ZrTe (WC type): share of Te replaced by S required for a target volume per atom

For ZrTe (WC type), the share of Te replaced by S giving a volume per atom of 17.913 Å³ within 0.300 Å³ is sought by calculation (r2SCAN, the unnamed code). Available settings for the runs: 0, 33.3, 66.7 and 100 %. No other values can be run.

Run 1, at 66.7 %, gives 20.182 Å³. Result too high, direction unknown from one point. Run at 0 % gives 24.260 Å³. Wrong direction. Run at 100 %, on the other side, gives 17.903 Å³. The target was 17.913 Å³, and this result is within tolerance. Done. For exactly 17.913 Å³, interpolation gives about 99.9 %.

All runs described above are listed below in the order they were made.

<table>
<tr><th>share replaced (%)</th><th>volume per atom (Å³)</th></tr>
<tr><td>66.7</td><td>20.182</td></tr>
<tr><td>0</td><td>24.260</td></tr>
<tr><td>100</td><td>17.903</td></tr>
</table>